# A search over pressure for a target volume per atom in Sr2CoWS6 (Fm-3m)

We want to find the pressure at which Sr2CoWS6 (Fm-3m) has a volume per atom of 19.86 Å³, to within 0.10 Å³. The calculations are done with PET-OMat-S in UPET. For this question, only the settings 0, 2, 4 and 8 GPa are open to us in the runs.

At 0 GPa, the first calculation gives 21.01 Å³. Known from physics: pressure lowers the volume per atom. With the current value too high, the search moves to 4 GPa and obtains 19.85 Å³. Since this value is within the tolerance, we stop here, after two runs. Between the runs, an interpolation puts the exact target of 19.86 Å³ near 3.97 GPa.